Task: tune the strain along [0001] under uniaxial stress until MgZnSe2 (R3m) has a mean nearest-neighbour distance of 2.4550 Å, within 0.0010 Å. All runs are PET-OMAD-S+D3(BJ) in UPET. The available settings are limited to -1.5, 0, +1.5 and +3 %, and the answer must be sought among these.

At 0 % the first run comes out at 2.4461 Å.

+1.5 % is the next setting to try, since the current value is too low and stretching a crystal usually moves its atoms apart. It comes out at 2.4524 Å.

Still not there, though the direction is right. At +3 % we get 2.4598 Å.

No setting hits the target. +1.5 % and +3 % are neighbours and their results bracket 2.4550 Å, yet both miss the tolerance. Best of the two is +1.5 % with 2.4524 Å. Interpolating linearly, the target would be reached at about +2.0 %.